So here's the problem: of 13 nickel-doped crystals, which one has a maximum gap near the Fermi level of 0.743 eV, to within 0.100 eV? We'll compute the maximum gap near the Fermi level one candidate at a time, with HSE06 in the unnamed plane-wave code. From earlier calculations, we already know the change in volume per atom of each candidate:

```
candidate  crystal structure                      defect  change in volume (%)
Ge                  P4_32_12  Ni-doped, cell of 48 atoms                -0.602
MgAl2O4                 Cmcm  Ni-doped, cell of 70 atoms                 0.180
BaSi2                   Pnma  Ni-doped, cell of 24 atoms                -1.152
Li2O                    Pnma  Ni-doped, cell of 48 atoms                 1.142
PbTe               rock salt  Ni-doped, cell of 32 atoms                -1.042
AlN                 wurtzite  Ni-doped, cell of 72 atoms                 0.181
BN                  wurtzite  Ni-doped, cell of 72 atoms                 2.078
GaN              zinc blende  Ni-doped, cell of 32 atoms                -0.233
Ga2O3                   C2/m  Ni-doped, cell of 30 atoms                -0.103
La3Au3Bi4              I-43d  Ni-doped, cell of 40 atoms                -0.925
GeO2                P4_12_12  Ni-doped, cell of 24 atoms                 0.200
SiN2                    Pa-3  Ni-doped, cell of 48 atoms                 0.249
PbSe               rock salt  Ni-doped, cell of 32 atoms                -0.425
```

We can lean on what is known for nickel-doped crystals. There, those with a larger change in volume per atom have mostly shown a larger maximum gap near the Fermi level, and this guides the choice.

First we calculate Ni-doped MgAl2O4. The result is 2.713 eV.

The value is above the target, so we move to Ni-doped BaSi2, with its smaller change in volume per atom of -1.152 %. It gives 0.554 eV.

A linear estimate from the last two results points to a change in volume per atom of roughly -1.035 %. So we take Ni-doped PbTe, whose change in volume per atom is -1.042 %, and get 1.347 eV.

We've now done three runs, and it's worth stepping back. The pattern in the results, together with the search rule, points to a change in volume per atom between -1.152 % and -1.042 %. When we check the candidates we haven't run yet, none of them has a value there. So we stop here without a match, and the closest result remains 0.554 eV for Ni-doped BaSi2.